**Which of the cobalt-doped crystals has the substitution energy we want**

Which of 10 cobalt-doped crystals has a substitution energy of 3.856 eV, within 0.200 eV? To find out, we run r2SCAN+rVV10 calculations in the unnamed code, one candidate per run. Here is the distance to the site's neighbours for every candidate, taken from earlier calculations:

```
candidate  crystal structure                      defect  mean distance to neighbours (Å)
Ti5Ni4P4                I4/m  Co-doped, cell of 26 atoms                           2.5417
TaAl5Rh4              P4/mmm  Co-doped, cell of 40 atoms                           2.5795
PtMo3                  Pm-3n  Co-doped, cell of 32 atoms                           2.7280
ZnGa2O4               spinel  Co-doped, cell of 28 atoms                           1.9298
Al3Ni2                 P-3m1  Co-doped, cell of 45 atoms                           2.5078
Ni3PtSi4                  Pm  Co-doped, cell of 32 atoms                           2.4616
GaP              zinc blende  Co-doped, cell of 54 atoms                           2.2566
CsLiMoO4               F-43m  Co-doped, cell of 28 atoms                           1.8890
Rh                       fcc  Co-doped, cell of 27 atoms                           2.6504
MnAl12                  Im-3  Co-doped, cell of 52 atoms                           2.6527
```

Because earlier results for cobalt-doped crystals show a larger distance to the site's neighbours mostly paired with a lower substitution energy, the distance to the site's neighbours guides which candidate to try. First up is Co-doped Ni3PtSi4, at −0.086 eV. Below the target. Next is Co-doped ZnGa2O4, whose distance to the site's neighbours is smaller at 1.9298 Å, giving 1.893 eV. This undershoots. The search turns to Co-doped CsLiMoO4, whose distance to the site's neighbours is smaller at 1.8890 Å. The result is 4.231 eV. Between 1.8890 Å and 1.9298 Å: that's the distance to the site's neighbours the wanted crystal should have, judging by the results and the rule we followed. Unfortunately, none of the untried candidates has a distance to the site's neighbours in that interval, so there's nothing left to pick. Of the three runs we made, the one that got nearest was for Co-doped CsLiMoO4, at 4.231 eV.